# Finding the share of Pd replaced by Rh for a target maximum zone-centre vibration frequency in Pd (fcc)

The task is to find the share of Pd replaced by Rh that gives Pd (fcc) a maximum zone-centre vibration frequency of 231.3 cm⁻¹. The result may differ from the target by 0.5 cm⁻¹. Each run uses PBEsol in VASP. The available settings are limited to 0, 25, 50, 75 and 100 %.

The first setting tried is 75 %. The calculation gives 237.0 cm⁻¹.
This value is too high. One run does not show which way to go. A second run is therefore made at 25 %. It gives 231.4 cm⁻¹.
This is within the tolerance of the target. The search stops here.